Calculations with PBE in GPAW 26.7.0 were used to find the biaxial strain in the (0001) plane at which B2PN (R3m) has an in-plane stress of -3.823 GPa, within 0.800 GPa. No setting other than -1.5, -0.75, +0.75 and +1.5 % is accessible to the calculations.

At +0.75 %, the first calculation gave 3.696 GPa. So far the result is too high. It is known that more stretching needs more tensile stress. The search therefore moves to -1.5 %. There the value is -8.111 GPa. Drawing a straight line through the last two results gives about -0.68 % for the target. The closest setting available, -0.75 %, gave -3.933 GPa. This meets the tolerance. In total, the search required three runs.